# Search for a target mean nearest-neighbour distance among crystals of space group P-31m

This section identifies which of 10 crystals of space group P-31m has a mean nearest-neighbour distance of 2.5946 Å, within 0.0300 Å. The mean nearest-neighbour distance is calculated for one candidate at a time with MACE-MPA-0+D3(BJ) in MACE 0.3.16.

For each candidate, the mean atomic mass is available in advance:

```
candidate,mean atomic mass (u)
BaCaSb4O12,48
ZrHf2Se6,102
GaSiO3,29
GeSn2Se6,87
ScInCu2O4,44
CaAs2O6,32
BiBr3,112
GeBiTe3,133
SrBi2O6,67
YSiTe3,100
```

Earlier calculations on crystals of space group P-31m indicate that mean atomic mass and mean nearest-neighbour distance mostly rise together: a higher mean atomic mass usually accompanies a larger mean nearest-neighbour distance. The candidates are chosen accordingly.

For the first candidate, ZrHf2Se6, the calculation gives 2.6693 Å.

Since the result is too high, YSiTe3 is chosen next for its lower mean atomic mass (100 u). Its calculation yields 2.5997 Å.

This crystal is therefore the one sought, and the search ends.